Searching crystals that contain magnesium for a given minimum direct gap

Problem: find a crystal among 10 crystals that contain magnesium with a minimum direct gap of 4.94 eV, within 0.20 eV. Method: calculate the minimum direct gap with AM05 in SIESTA 5.4.2, candidate by candidate.

We begin from earlier calculations, which give the following volume per atom for the candidates.

| candidate | volume per atom (Å³) |
|---|---|
| Mg3ZnSe4 (P-43m) | 25.7 |
| Mg3ZnO4 (Pm-3m) | 9.6 |
| MgZnO2 (Pmn2_1) | 12.0 |
| MgSiN2 (R-3m) | 8.6 |
| MgH4Cl2O2 (C2/m) | 13.4 |
| Mg2SeS (P-4m2) | 25.0 |
| MgCd2Se3 (P6_3mc) | 28.4 |
| MgPbSeS (R3m) | 23.5 |
| Mg2ZnCdO4 (P4/mmm) | 10.7 |
| Mg2SnO4 (Pbam) | 11.5 |

In crystals that contain magnesium, as earlier results show, the minimum direct gap is mostly smaller where the volume per atom is larger. This points to which candidate to take.

We begin with Mg2ZnCdO4. Its minimum direct gap comes out as 2.19 eV. The value falls short of the target, which points to a crystal with a smaller volume per atom. MgSiN2 has 8.6 Å³, and its calculation gives 5.03 eV. Its value matches the target of 4.94 eV within the tolerance, and the search stops after two runs.